### A target Young's modulus among crystals of space group P-43m

We look for a Young's modulus of 293.0 GPa, within 10.0 GPa, among 12 crystals of space group P-43m. One crystal is calculated at a time. The method is PBE, and the program is VASP. The following values of the mean nearest-neighbour distance were calculated earlier. There is one per candidate.

```
candidate  mean nearest-neighbour distance (Å)
Na3CuI4                                 2.8261
Al3InAs4                                2.5122
Sn5C3                                   2.3523
AlB3N4                                  1.6458
Mg3ZnO4                                 1.9918
AlB3P4                                  2.0631
In4P3N                                  2.3805
Na3AgI4                                 2.9652
GaAl3N4                                 1.9141
AlB3As4                                 2.1762
Cd4Se3S                                 2.6243
Si7Ge                                   2.3767
```

Candidates are chosen with one trend in mind. In earlier results for crystals of space group P-43m, those with a larger mean nearest-neighbour distance mostly show a lower Young's modulus.

1. First, In4P3N is calculated. It gives 84.5 GPa.
2. The last result is too low. A smaller mean nearest-neighbour distance should help, so Mg3ZnO4 (1.9918 Å) is calculated. It gives 122.2 GPa.
3. The value falls short of the target. The search moves to a smaller mean nearest-neighbour distance. AlB3N4 has 1.6458 Å and gives 568.2 GPa.
4. The last two results, joined by a straight line, suggest a mean nearest-neighbour distance of about 1.8593 Å. GaAl3N4 is nearest among those left, at 1.9141 Å. It gives 287.7 GPa.

This crystal meets the target. No further candidates were checked.